We ask at which share of Se replaced by Te the mean nearest-neighbour distance of Ge3PbSe3S (Pm) reaches 2.5742 Å, within 0.0060 Å. We answer this with rev-vdW-DF2 calculations in Quantum ESPRESSO 7.5. Calculations are available only at 0, 33.3, 66.7 and 100 %.

We start at 66.7 %. This gives 2.6198 Å. The first value is too high. To learn which way to move, we run at 100 %. This gives 2.6877 Å.

A linear estimate places the target near 44 %. The closest available setting is 33.3 %. The run gives 2.5893 Å. The last step approached the target without reaching it. We push on to 0 % and obtain 2.5599 Å. Settings 0 % and 33.3 % are adjacent, and their results enclose the target of 2.5742 Å. Neither is within the tolerance. The search therefore ends without a match. The nearest result is 2.5599 Å, obtained with 0 %. Interpolation suggests about 16 %.